Which crystal has a longitudinal speed of sound of 8.26 km/s, within 0.10 km/s? There are 10 crystals with the fcc structure to choose from. We calculate the longitudinal speed of sound for one at a time, with SCAN in VASP. Earlier calculations give the volume per atom of each candidate. They are listed below.

```
candidate  volume per atom (Å³)
Cu                         11.3
Al                         16.1
Ir                         13.6
Pd                         14.8
Ti                         17.2
Fe                          9.8
Zr                         23.2
Ni                         10.3
Pt                         14.8
Ag                         16.9
```

What do earlier results tell us? For crystals with the fcc structure, the longitudinal speed of sound is mostly lower when the volume per atom is larger. We pick candidates with this in mind.

For Ag, the first candidate, we get 3.82 km/s. Too low. We move to a smaller volume per atom and choose Fe (9.8 Å³). This gives 8.19 km/s. This crystal meets the target of 8.26 km/s. We stop after two runs.